### Ba2HfTiO6 (P4/mmm): volume per atom as a function of strain along [001] under uniaxial stress

The question addressed was at what strain along [001] under uniaxial stress the volume per atom of Ba2HfTiO6 (P4/mmm) would be 14.17 Å³, with a tolerance of 0.02 Å³. It was answered by a series of CHGNet 0.3.0 calculations in the chgnet package. The calculations were restricted to 0, +1.5, +3 and +4.5 %, and no other settings were available.

At 0 %, the initial calculation yielded 14.02 Å³.
The current value was too low, and because stretching a crystal usually gives it more volume, the search turned to the side this implied. At +3 % the result was 14.21 Å³.
As the target was between the results obtained at 0 % and +3 %, the setting +1.5 % was tried next, giving 14.11 Å³.
The search therefore found no suitable setting. Of the two neighbouring settings +1.5 % and +3 %, whose results lay on either side of the target of 14.17 Å³, +3 % was closer, with 14.21 Å³. Linear interpolation gave an estimate of about +2.4 %.